# Identifying a crystal of specified maximum zone-centre phonon frequency without LO shift among crystals that contain titanium

Calculations with PET-OMat-S, performed in UPET 0.3.1 for one candidate at a time, are used to find which of 11 crystals that contain titanium has a maximum zone-centre phonon frequency without LO shift of 373.67 cm⁻¹ to within 10.00 cm⁻¹. Earlier calculations provide the mean nearest-neighbour distance for every candidate, as given in the following table.

| candidate | mean nearest-neighbour distance (Å) |
|---|---|
| Ti2Cu2Ag (R3m) | 2.7170 |
| Ti2TaVSi4 (Pmmm) | 2.5529 |
| TiNbAsC (R3m) | 2.3154 |
| TiNbN2 (P-6m2) | 2.1894 |
| TiNiSi2 (P4/mmm) | 2.5976 |
| NaTiIN (R3m) | 2.4662 |
| TiNbAl2 (P4/mmm) | 2.8398 |
| TiGeC2 (P6_3mc) | 2.0188 |
| Zr2Ti2Si5Ge3 (C2) | 2.6345 |
| TiAlCo (P3m1) | 2.5086 |
| ZrTiPdSi3 (Amm2) | 2.6240 |

For crystals that contain titanium, earlier results indicate that the maximum zone-centre phonon frequency without LO shift is mostly lower where the mean nearest-neighbour distance is larger. This trend is used to choose the next candidate. Starting with TiNbAsC, one obtains a maximum zone-centre phonon frequency without LO shift of 585.39 cm⁻¹. Since the result is too high, the search moves to a larger mean nearest-neighbour distance. The candidate ZrTiPdSi3, whose mean nearest-neighbour distance is 2.6240 Å, gives 345.00 cm⁻¹. A linear estimate from the two latest results gives a mean nearest-neighbour distance of approximately 2.5872 Å. Of the candidates not yet calculated, TiNiSi2 lies nearest at 2.5976 Å, and it yields 391.74 cm⁻¹. On the basis of the results so far and the rule that guided the search, the wanted crystal should have a mean nearest-neighbour distance between 2.5976 Å and 2.6240 Å. None of the remaining untried candidates lies in that range, so the search ends here without a match. The closest result was that of TiNiSi2, with 391.74 cm⁻¹.